The question was which of 13 films that contain gallium had a surface energy of 0.595 J/m², within 0.030 J/m². It was answered by PBE calculations in VASP, one candidate after another. Values of the mean nearest-neighbour distance were available from earlier calculations for all candidates. They are collected in the table below.

| candidate | crystal structure | film | mean nearest-neighbour distance (Å) |
|---|---|---|---|
| Ga3In2P5(100) | Imm2 | 6.0 Å | 2.403 |
| GaInN2(110) | I-42d | 3.4 Å | 1.908 |
| Al4GaP5(100) | I-4 | 4.4 Å | 2.309 |
| AlGaAg2O4(11-20) | P-3m1 | 7.4 Å | 1.938 |
| AgGaS2(110) | I-42d | 4.1 Å | 2.285 |
| GaAlSb2(010) | Cm | 6.6 Å | 2.689 |
| Ga3AlN4(11-20) | P3m1 | 4.8 Å | 1.871 |
| Al2GaIn2Sb5(100) | Imm2 | 4.5 Å | 2.689 |
| GaIn2AsP2(010) | Imm2 | 4.2 Å | 2.457 |
| Ga5As3P2(11-20) | R3m | 8.0 Å | 2.404 |
| Al4GaAs5(100) | Imm2 | 4.1 Å | 2.416 |
| Al3Ga2Sb2As3(010) | Cm | 4.2 Å | 2.477 |
| GaAgSe2(110) | I-42d | 6.4 Å | 2.443 |

Among films that contain gallium, a larger mean nearest-neighbour distance mostly went with a lower surface energy in earlier results, and the search made use of this.

First, Ga3AlN4(11-20) was calculated, giving 1.852 J/m². This was too high, so a crystal with a larger mean nearest-neighbour distance came next: GaAlSb2(010), with a mean nearest-neighbour distance of 2.689 Å. It gave 0.520 J/m². To raise the value, a smaller mean nearest-neighbour distance was needed. Al3Ga2Sb2As3(010), with a mean nearest-neighbour distance of 2.477 Å, came next and gave 0.450 J/m². Against expectation from the mean nearest-neighbour distance, the result for Al3Ga2Sb2As3(010) moved away from the target. The search continued with other candidates. Since the value was too low, Ga3In2P5(100) was calculated next, as its mean nearest-neighbour distance of 2.403 Å was smaller. The result was 0.691 J/m². From the last two results, a straight line pointed to a mean nearest-neighbour distance of about 2.432 Å. The remaining crystal closest to this was GaAgSe2(110), with 2.443 Å. Its result was 0.259 J/m². This was too low, so a crystal with a smaller mean nearest-neighbour distance came next: Ga5As3P2(11-20), with a mean nearest-neighbour distance of 2.404 Å. It gave 0.597 J/m². With this, the crystal matching 0.595 J/m² had been found, after six runs.